Which of 13 crystals that contain caesium has a Debye temperature of 187.7 K, within 4.0 K? Candidates are run in turn with PET-OMAD-S in UPET. The volume per atom of each candidate is known from earlier calculations and is listed below.

```
candidate  structure  volume per atom (Å³)
CsAg4Se3      P4/mmm                24.391
CsK3Br4        Pm-3m                38.825
CsK3I4         Pm-3m                46.999
CsGeCl3          R3m                29.806
Cs3LiF4        Pm-3m                23.827
CsBr       rock salt                46.421
CsRbF2        P4/mmm                24.365
CsK3Cl4        Pm-3m                33.876
Cs3RbH4        Pm-3m                29.443
CsK3F4         Pm-3m                21.191
Cs2BrCl        P-3m1                43.561
CsRbH2        P4/mmm                28.545
Cs3KF4         Pm-3m                24.813
```

In earlier results for crystals that contain caesium, volumes per atom and Debye temperatures mostly moved in opposite directions: a larger volume per atom, a lower Debye temperature. This trend guides the selection here.

Starting with CsK3Br4, the calculated Debye temperature is 147.7 K. Since the result is below target, CsGeCl3 is chosen for its smaller volume per atom of 29.806 Å³. It gives 164.4 K. This is too low, so a crystal with a smaller volume per atom is next: Cs3KF4, with 24.813 Å³. It gives 188.2 K. The search ends here with this crystal. Total: three runs.